The aim is to determine at which share of As replaced by P the lattice parameter a of ZnSnAs2 (I-42d) reaches 5.713 Å, within 0.010 Å. This is addressed with calculations at the MACE-MPA-0+D3(BJ) level in MACE. Calculations are available only at 0, 25, 50, 75 and 100 %.

Starting at 100 %, the calculation gives 5.659 Å. A value that is too low at the very edge of the range leaves only one direction open. Accordingly, 50 % is tried next, with a result of 5.762 Å. A linear estimate from the last two runs places the target at about 74 %. The run is made at 75 %, the nearest available setting, and gives 5.708 Å. With this result inside the tolerance, the search is complete after three runs.

The runs described above are listed below in the order in which they were carried out.

```
share replaced (%)  a (Å)
100                 5.659
50                  5.762
75                  5.708
```